# Finding the pressure that gives GaCuSe2 (I-42d) a chosen minimum optical phonon frequency

We want to find the pressure at which the minimum optical phonon frequency of GaCuSe2 (I-42d) reaches 54.79 cm⁻¹, within 0.60 cm⁻¹. To answer this, we run PBEsol calculations in GPAW 26.7.0. Only the following settings can be computed: 0, 2, 4 and 6 GPa.

We start with 0 GPa and obtain 61.90 cm⁻¹. Too high at the first, end-of-range setting. That leaves settings on one side only. The next, 2 GPa, gives 58.47 cm⁻¹.

Fitting a straight line to the last two points, we expect the target at roughly 4.1 GPa. The closest available choice, 4 GPa, yields 54.51 cm⁻¹. The result is within the tolerance of the target value, so no further runs are needed. In total the search took three runs.

Let us collect the runs from this section in one table, keeping the order in which they were done.

| pressure (GPa) | min. optical phonon at Γ (cm⁻¹) |
|---|---|
| 0 | 61.90 |
| 2 | 58.47 |
| 4 | 54.51 |